The task is to find a pressure for CrAgSeS (R3m). At that pressure, the volume per atom should be 19.382 Å³, within 0.070 Å³. Calculations with MACE-MPA-0 in MACE 0.3.16 answer this. The settings at which a calculation may be performed are restricted to 0, 1.5, 3 and 6 GPa.

At 0 GPa, the first run yields 20.227 Å³. So far the result was too high. It is known that pressure lowers the volume per atom. That pointed to 3 GPa as the next setting. The run gave 19.426 Å³. This is within the tolerance. The search ends here.